Searching films with (111) faces for a target surface energy

This page records a search among 9 films with (111) faces for a surface energy of 2.015 J/m², with a tolerance of 0.030 J/m². Each candidate is calculated in turn with EAM in LAMMPS 22 Jul 2025.

From previous calculations, the mean nearest-neighbour distance of each candidate is as follows.

```
candidate,crystal structure,film,mean nearest-neighbour distance (Å)
Pd(111),fcc,11.4 Å,2.70
PdPt3(111),Cu3Au type,4.6 Å,2.64
Pt(111),fcc,6.9 Å,2.70
Fe(111),bcc,6.5 Å,2.45
AgPt3(111),Cu3Au type,6.8 Å,2.69
NiCu3(111),Cu3Au type,4.1 Å,2.50
FeNi3(111),Cu3Au type,6.1 Å,2.49
Al(111),fcc,9.3 Å,2.86
AuPd3(111),Cu3Au type,9.1 Å,2.73
```

The choice is guided by earlier results for films with (111) faces, in which candidates with a larger mean nearest-neighbour distance mostly have a lower surface energy.

The first candidate is AgPt3(111), and its surface energy comes out as 1.890 J/m². Too low, then, so we look for a smaller mean nearest-neighbour distance and pick PdPt3(111) (2.64 Å). The result is 2.027 J/m². This is the crystal in question, found after two runs.